## A search through crystals that contain silicon for a wanted maximum zone-centre phonon frequency without LO shift

The question in this part is which of 9 crystals that contain silicon has a maximum zone-centre phonon frequency without LO shift of 720 cm⁻¹, within 20 cm⁻¹, where the maximum zone-centre phonon frequency without LO shift is calculated for one candidate at a time with PBEsol in the unnamed plane-wave code.

From earlier calculations, the mean nearest-neighbour distance is available for every candidate, as shown in the following table.

```
candidate	structure	mean nearest-neighbour distance (Å)
Zr2Mo2SiC3	P6_3mc	2.245
TiVSiGe	Pm	2.508
Si4GeC	P3m1	2.131
VSiC2	P6_3mc	1.900
SiO2	P4_2/mnm	1.766
TiPd3Si8	Pm-3m	2.505
SiCO4	P-6m2	1.423
Si3Sb4	P31c	2.605
TaNbSi2C4	P3m1	1.954
```

The choice of candidates was guided by earlier results for crystals that contain silicon, which show that those with a larger mean nearest-neighbour distance mostly have a lower maximum zone-centre phonon frequency without LO shift.

The search begins with TiVSiGe, for which the calculation gives 382 cm⁻¹. Since the result is too low, I chose a crystal with a smaller mean nearest-neighbour distance next, namely Si4GeC (2.131 Å), and it gives 728 cm⁻¹. As this falls within the allowed deviation from 720 cm⁻¹, this crystal is the one that was sought, and the search stopped here.